Sought: the biaxial strain in the (001) plane that gives TiSi (Cmmm) a density of 4.27 g/cm³, within 0.02 g/cm³. All runs were made with r2SCAN in the unnamed code. No settings other than 0, +1.5, +3 and +4.5 % were considered in the calculations.

First, a run at +3 % is performed, giving 4.22 g/cm³.

The next run used 0 %, which gave 4.38 g/cm³. This setting was chosen on the side indicated by physics, since stretching a crystal usually lowers its density and the preceding value was too low.

The target is estimated at about +2.1 % by a straight line through the two latest runs. The nearest setting that can be used is +1.5 %, and it gives 4.30 g/cm³.

The closest result, 4.30 g/cm³, was obtained with +1.5 %, but it lies outside the tolerance, as does the result for the other neighbouring setting. Of the two settings, +1.5 % and +3 %, neither reaches 4.27 g/cm³, which lies between their results. Linear interpolation gives about +2.1 %.